### Finding the pressure at which TiTa2NbRu4 (Cmmm) reaches a target volume per atom

The question here is at which pressure the volume per atom of TiTa2NbRu4 (Cmmm) reaches 14.946 Å³, within 0.080 Å³. Calculations with PBE in VASP 6.6.1 are used to answer it. Within this work, runs are possible at 0, 4, 8 and 16 GPa and at no other settings.

A first run is made at 0 GPa and gives 15.642 Å³.

It is known that pressure lowers the volume per atom. With the present value too high, the next run therefore uses 4 GPa, which yields 15.392 Å³.

Drawing a straight line through the last two results puts the target at about 11.1 GPa, so the next run is at 8 GPa, the nearest setting available. It gives 15.161 Å³.

Since the last step did not go far enough, 16 GPa comes next, giving 14.748 Å³.

The search ends without a match. Between 8 GPa and 16 GPa, which are neighbours among the available settings, the result passes the target of 14.946 Å³, yet both values stay outside the tolerance. Of the two, 16 GPa comes closest, at 14.748 Å³, and linear interpolation places the target near 12.2 GPa.